### Target mean nearest-neighbour distance for AlBN2 (P-4m2): scan of biaxial strain in the (110) plane

Which biaxial strain in the (110) plane gives AlBN2 (P-4m2) a mean nearest-neighbour distance of 1.687 Å within 0.001 Å? Runs with PBEsol in VASP answer this. Of all settings, only -2, -1, 0, +1 and +2 % can be used for runs.

First run at 0 % gives 1.693 Å. Current value: too high. Because stretching a crystal usually moves its atoms apart, the search moves to -2 % and obtains 1.681 Å. By a straight line through the last two runs, the target lies at about -1.0 %. Run at -1 %, the nearest available: 1.687 Å. The search is complete after three runs, as this result lies within tolerance.